### A search of crystals of space group Pnnm for a given formation energy

The target is a formation energy of -2.5477 eV/atom, within 0.0300 eV/atom. The candidates are 8 crystals of space group Pnnm. They are calculated one after the other with PBEsol in SIESTA.

Already known for all candidates is the mean atomic mass, listed here:

```
candidate	mean atomic mass (u)
CoPdSn2	100.69
Ca3In2As4	72.17
Ca3In2Sb4	92.99
Ca3In2Bi4	131.75
Ca3In2P4	52.64
FeSb2	99.79
CoNiAs2	66.87
CaCl2	36.99
```

The choice is guided by earlier results. For crystals of space group Pnnm, a higher mean atomic mass mostly means a higher formation energy.

For the first candidate, Ca3In2As4, the formation energy is -0.8703 eV/atom. This is too high. The next candidate should have a lower mean atomic mass. Ca3In2P4, at 52.64 u, gives -0.8597 eV/atom. Ca3In2P4 does not follow the rule of thumb. Its result lies further from the target. The mean atomic mass is clearly not the only factor, and the search goes on. Since the result is too high, the next choice is CaCl2, with a lower mean atomic mass of 36.99 u. The calculation gives -2.5568 eV/atom. This crystal is the one we were looking for. The search ends after three runs.